**Finding the pressure that gives B4AsP2N (Amm2) a chosen lattice parameter c**

Which pressure brings the lattice parameter c of B4AsP2N (Amm2) to 8.751 Å, give or take 0.009 Å? Runs with PET-OMat-S in UPET settle it. The available runs cover 0, 4, 8 and 12 GPa and nothing in between.

Starting from 0 GPa, the calculation gives 8.823 Å. It is known that pressure usually shortens the lattice parameters. With the current value too high, the search moves to 8 GPa and obtains 8.692 Å. A straight line through the last two runs reaches the target at about 4.4 GPa. The nearest available setting is 4 GPa, which gives 8.754 Å. This result falls inside the tolerance, and the search stops here.